Among 10 aluminium-doped crystals that contain oxygen, the one with a change in volume per atom of 3.77 %, within 0.10 %, is sought. The change in volume per atom is calculated with MACE-MPA-0 in MACE 0.3.16 for one candidate at a time. For each candidate, the distance to the site's neighbours obtained in earlier calculations is shown below.

```
candidate,crystal structure,defect,mean distance to neighbours (Å)
BaNi2As2O8,R-3,"Al-doped, cell of 52 atoms",1.93
Mg3CdO4,P-4m2,"Al-doped, cell of 32 atoms",1.82
HfGe2SnO8,I-4,"Al-doped, cell of 48 atoms",1.82
TiNiO3,R-3,"Al-doped, cell of 40 atoms",1.97
HfSi2SnO8,I-4m2,"Al-doped, cell of 36 atoms",1.75
Ca2Ga2O5,Ima2,"Al-doped, cell of 36 atoms",1.96
MgZn3Cd2O6,P3m1,"Al-doped, cell of 36 atoms",1.82
SnO2,P4_2/mnm,"Al-doped, cell of 24 atoms",1.96
V2Zn3O8,Cmce,"Al-doped, cell of 26 atoms",1.96
SiO2,P1,"Al-doped, cell of 24 atoms",1.75
```

For aluminium-doped crystals that contain oxygen, it is known from earlier results that a larger distance to the site's neighbours is mostly accompanied by a smaller change in volume per atom. This trend is used to select the next candidate.

For Al-doped Ca2Ga2O5, the first candidate, the calculated change in volume per atom is −1.26 %. This result is below the target, so a crystal with a smaller distance to the site's neighbours is taken next: Al-doped SiO2, whose distance to the site's neighbours is 1.75 Å. It gives 3.75 %. With this result inside the tolerance, the crystal is identified as the one sought, after two runs.